### A target band gap among crystals of space group Cm

Which of 9 crystals of space group Cm has a band gap of 0.576 eV, within 0.030 eV? We calculate the band gap for one candidate at a time, using revPBE in VASP. These results rest on structures relaxed with PBE, which is another method than the one used here.

The mean atomic mass is already known for every candidate. It is listed below.

```json
[
  {"candidate": "SiGe2Pb", "mean atomic mass (u)": 95},
  {"candidate": "Ge5Te4S", "mean atomic mass (u)": 91},
  {"candidate": "B2PN", "mean atomic mass (u)": 17},
  {"candidate": "Zn3Be2Te3S2", "mean atomic mass (u)": 66},
  {"candidate": "TaNbC2", "mean atomic mass (u)": 74},
  {"candidate": "Y2GaBN4", "mean atomic mass (u)": 39},
  {"candidate": "SiGe2Sn", "mean atomic mass (u)": 73},
  {"candidate": "Al2GaBN4", "mean atomic mass (u)": 24},
  {"candidate": "Si2Ge3Sn3", "mean atomic mass (u)": 79}
]
```

We can make use of earlier results for crystals of space group Cm. In those, the mean atomic mass and the band gap mostly move in opposite directions, so a higher mean atomic mass points to a smaller band gap.

First in line is Y2GaBN4. The calculated band gap is 0.642 eV. The value is above the target. We therefore choose Zn3Be2Te3S2, which has a higher mean atomic mass of 66 u, and obtain 0.583 eV. This crystal meets the target of 0.576 eV. The search took two runs.